Which crystal has a longitudinal speed of sound of 3.1 km/s, within 0.2 km/s? There are 12 crystals of three elements to choose from. We calculate the longitudinal speed of sound for one at a time, with PBE+D3(BJ) in Quantum ESPRESSO.

We start from the mean atomic mass, which is known for all candidates:

```
candidate         structure  mean atomic mass (u)
Ca2LiIn             Heusler                    50
Cs2HgSe             Heusler                   136
Zn3SeS2                C222                    57
ZnSiN2                  R3m                    30
GaBP2                   R3m                    36
RbCdBr3    cubic perovskite                    88
Ga2AsP                P-4m2                    61
Na2MgF4              I4/mmm                    21
In2AsP                P-4m2                    84
B2PN                     Cm                    17
Ca2LiTl             Heusler                    73
Li2MgO2               P-3m1                    14
```

To choose, we look at earlier results for crystals of three elements. There, a lower longitudinal speed of sound mostly goes with a higher mean atomic mass.

For Ga2AsP, the first candidate, we get 5.4 km/s. The value is above the target. The next candidate should have a higher mean atomic mass. We take RbCdBr3, whose mean atomic mass is 88 u. The result is 3.2 km/s. This matches the target of 3.1 km/s, so this crystal is the answer.